# Finding the strain along [001] under uniaxial stress that gives Ir2RuW (Pmm2) its wanted volume per atom

At which strain along [001] under uniaxial stress does the volume per atom of Ir2RuW (Pmm2) reach 14.09 Å³, within 0.01 Å³? Calculations with PBEsol in Quantum ESPRESSO answer this. The available runs use -1, 0, +1 and +2 %, and nothing lies in between.

Starting at 0 %, we find 14.17 Å³. At this point the value is too high. The next run uses -1 %, because stretching a crystal usually gives it more volume, and it gives 14.09 Å³. With this value inside the tolerance, no further run is needed.